The target is a minimum direct gap of 1.935 eV, with a tolerance of 0.100 eV. The candidates are 12 crystals of space group P3m1. The minimum direct gap comes from rSCAN calculations in GPAW, one crystal at a time. Before these calculations, each structure had been relaxed with PBE. Each candidate is listed below with its mean atomic mass, which is already known.

\begin{tabular}{lr}
\hline
candidate & mean atomic mass (u) \\
\hline
Ga3AlAs4 & 67.0 \\
MgZnO2 & 30.4 \\
ZrGe3Sn4 & 98.0 \\
SiGe7 & 67.1 \\
B2PN & 16.7 \\
AlGa3Sb4 & 90.4 \\
SiGe & 50.4 \\
Al3Ga2BN6 & 26.3 \\
LaLuO3 & 72.4 \\
Na2CuBr2Cl & 50.8 \\
MgCdO2 & 42.2 \\
InBN2 & 38.4 \\
\hline
\end{tabular}

The choice is guided by earlier results for crystals of space group P3m1. In these, a higher mean atomic mass mostly comes with a smaller minimum direct gap. The search starts with Al3Ga2BN6. The result is 3.343 eV. The result is above the target. The next candidate should have a higher mean atomic mass. SiGe, at 50.4 u, gives 1.000 eV. The last two points, joined by a straight line, reach the target near a mean atomic mass of 40.8 u. MgCdO2 is the nearest candidate left (42.2 u). It gives 1.198 eV. The value falls short. Moving to a lower mean atomic mass, the next candidate is MgZnO2 (30.4 u). It gives 1.976 eV. This crystal is the one sought. The search ends.